Which of 11 niobium-doped crystals that contain aluminium has a change in volume per atom of −0.62 %, within 0.03 %? We calculate the change in volume per atom for one candidate at a time, with PET-OMat-S in UPET. Here is the distance to the site's neighbours of each candidate, as known from earlier calculations.

\begin{tabular}{lrrr}
\hline
candidate & crystal structure & defect & mean distance to neighbours (Å) \\
\hline
Ti2TaAl5 & P4/mmm & Nb-doped, cell of 32 atoms & 2.84 \\
SrCaZr2Al8 & R3m & Nb-doped, cell of 48 atoms & 3.18 \\
TaAlPb2O6 & P4/mmm & Nb-doped, cell of 40 atoms & 2.01 \\
Zr2AlRh4Pb & R-3m & Nb-doped, cell of 32 atoms & 2.68 \\
Ti5Al2C3 & R-3m & Nb-doped, cell of 40 atoms & 2.23 \\
V3Al2WC2 & P3m1 & Nb-doped, cell of 32 atoms & 2.15 \\
TiAl & P-3m1 & Nb-doped, cell of 36 atoms & 2.90 \\
ScTa2AlO8 & Imm2 & Nb-doped, cell of 36 atoms & 2.03 \\
Ti2AlC & P6\_3/mmc & Nb-doped, cell of 32 atoms & 2.16 \\
TiAl4W & I-4m2 & Nb-doped, cell of 24 atoms & 2.84 \\
Ti3Ta3Al2C4 & P-3m1 & Nb-doped, cell of 48 atoms & 2.26 \\
\hline
\end{tabular}

The choice follows a trend from earlier results for niobium-doped crystals that contain aluminium: a larger distance to the site's neighbours mostly comes with a smaller change in volume per atom.

We start with Nb-doped Ti2TaAl5. The result is 0.03 %.

Above the target. Next comes Nb-doped SrCaZr2Al8, with a larger distance to the site's neighbours of 3.18 Å. It gives −0.62 %.

This is the crystal we are looking for, so the search ends.